Problem: at which pressure does the lattice parameter c of Al4C3 (R-3m) reach 24.867 Å, within 0.040 Å? We answer this with AM05 calculations in VASP 6.6.1. Calculations are available only at the following settings: 0, 4, 8, 12 and 16 GPa.

The first run, at 4 GPa, gives 24.763 Å.

The value so far is too low. Because pressure usually shortens the lattice parameters, the next setting should lie on the side this indicates, so we try 0 GPa. It gives 24.963 Å.

No setting meets the target of 24.867 Å. Its value falls between the results for 0 GPa and 4 GPa, which are neighbours, but both miss it. Of the two, 0 GPa comes closest at 24.963 Å, and linear interpolation places the target at about 1.9 GPa.